Which of 13 crystals that contain magnesium reaches a band gap of 1.5 eV, to within 0.1 eV? Candidates are calculated in turn with LDA in GPAW. Earlier calculations provide the formation energy of all candidates, as summarized below.

| candidate | formation energy (eV/atom) |
|---|---|
| Mg2Zn3CdO6 (Cm) | −2.01 |
| SrMgNb2O6 (P4/mmm) | −2.89 |
| Mg3Zn5O8 (Amm2) | −2.15 |
| Mg2Co3Ni3C2 (P-4m2) | −0.17 |
| Mg2TiGeO6 (R3) | −2.88 |
| Mg2ZnO3 (P-3m1) | −2.57 |
| Mg4Sc (I4/m) | 0.03 |
| Mg3BN3 (P4/mmm) | −1.06 |
| MgZnO2 (Ima2) | −2.29 |
| MgSn (Pmmn) | −0.11 |
| Mg5HgTe6 (P3m1) | −0.72 |
| RbMg4As2P (P4/mmm) | −0.67 |
| Mg3ZnS4 (P3m1) | −1.35 |

Earlier results for crystals that contain magnesium show that those with a higher formation energy mostly have a smaller band gap, and this guides the choice of candidates.

MgZnO2 comes first and gives 1.9 eV.

A value that is too high calls for a higher formation energy, so Mg3Zn5O8, whose formation energy is −2.15 eV/atom, is calculated next, giving 1.5 eV.

This is the crystal that matches 1.5 eV, found after two runs.